# Matching a wanted change in volume per atom within point defects in crystals that contain molybdenum

We look for a crystal with a change in volume per atom of 3.235 %, give or take 0.200 %, among 13 point defects in crystals that contain molybdenum. Each candidate is calculated in turn with r2SCAN+D3(BJ) in VASP.

The table below gives the distance to the site's neighbours for each candidate, taken from earlier calculations.

```json
[
  {"candidate": "Mo4Se7S", "crystal structure": "R3m", "defect": "As-doped, cell of 24 atoms", "mean distance to neighbours (Å)": 2.518},
  {"candidate": "NbMo3S8", "crystal structure": "Pmm2", "defect": "12.5% P", "mean distance to neighbours (Å)": 2.403},
  {"candidate": "TaMoSe4", "crystal structure": "P-6m2", "defect": "Bi-doped, cell of 24 atoms", "mean distance to neighbours (Å)": 3.001},
  {"candidate": "NbW2MoS8", "crystal structure": "P-6m2", "defect": "12.5% Sb", "mean distance to neighbours (Å)": 2.990},
  {"candidate": "MoSe2", "crystal structure": "P6_3/mmc", "defect": "25% Au", "mean distance to neighbours (Å)": 2.773},
  {"candidate": "Nb2WMoS8", "crystal structure": "Pmm2", "defect": "25% Bi", "mean distance to neighbours (Å)": 2.650},
  {"candidate": "W3MoSe6S2", "crystal structure": "P3m1", "defect": "25% Br", "mean distance to neighbours (Å)": 2.694},
  {"candidate": "TaReMo2S8", "crystal structure": "Pmm2", "defect": "Br-doped, cell of 24 atoms", "mean distance to neighbours (Å)": 2.614},
  {"candidate": "MoSeS", "crystal structure": "P-6m2", "defect": "Cl-doped, cell of 24 atoms", "mean distance to neighbours (Å)": 2.488},
  {"candidate": "TaMoSeS3", "crystal structure": "P3m1", "defect": "Sc-doped, cell of 24 atoms", "mean distance to neighbours (Å)": 2.522},
  {"candidate": "Mo2Se3S", "crystal structure": "P-3m1", "defect": "Sn-doped, cell of 36 atoms", "mean distance to neighbours (Å)": 2.639},
  {"candidate": "TiMoS4", "crystal structure": "R3m", "defect": "As-doped, cell of 24 atoms", "mean distance to neighbours (Å)": 2.557},
  {"candidate": "TaMoS4", "crystal structure": "P-6m2", "defect": "Cl-doped, cell of 24 atoms", "mean distance to neighbours (Å)": 2.498}
]
```

In point defects in crystals that contain molybdenum, as earlier results show, the change in volume per atom is mostly larger when the distance to the site's neighbours is larger. This served as our guide in the search.

We start with Br-doped TaReMo2S8, which gives 1.627 %. Since the value is too low, the next choice is MoSe2 with 25% Au, with a larger distance to the site's neighbours of 2.773 Å. Its result is 3.255 %. That matches the target of 3.235 %, and the search stops after two runs.